Search over biaxial strain in the (0001) plane for a chosen mean nearest-neighbour distance of GaAlN2 (P3m1)

Which biaxial strain in the (0001) plane brings the mean nearest-neighbour distance of GaAlN2 (P3m1) to 1.9325 Å, give or take 0.0010 Å? The answer comes from PBEsol calculations in Quantum ESPRESSO. No values are stored for settings other than 0, +1, +2 and +3 %.

At 0 %, the starting run gives 1.9097 Å.

So far the result is too low, and stretching a crystal usually moves its atoms apart. This points to +2 % as the next setting. It gives 1.9247 Å.

Following a straight line through the last two points, the target should be reached near +3.0 %. At +3 %, the closest available setting, the result is 1.9321 Å.

That result is close enough to 1.9325 Å, and the search stops after three runs.